The pressure at which the maximum zone-centre phonon frequency without LO shift of BaCl2 (fluorite) reaches 206.81 cm⁻¹, within 2.00 cm⁻¹, is determined from PBEsol calculations performed with GPAW. Only the settings 0, 2, 4 and 6 GPa were accessible to the calculations.

An initial run at 0 GPa yields 165.73 cm⁻¹. The value from the first run at an extreme setting was found to be too low, which left settings on one side only. 2 GPa was taken next and gave 181.18 cm⁻¹. Linear estimation based on the last two runs gives a setting of about 5.3 GPa. The run at 6 GPa, the closest available, results in 207.25 cm⁻¹. The target of 206.81 cm⁻¹ is thus met within the tolerance, and no further runs were required.

The runs are summarized below in chronological order.

```
pressure (GPa)  max. phonon at Γ, no LO shift (cm⁻¹)
0                                             165.73
2                                             181.18
6                                             207.25
```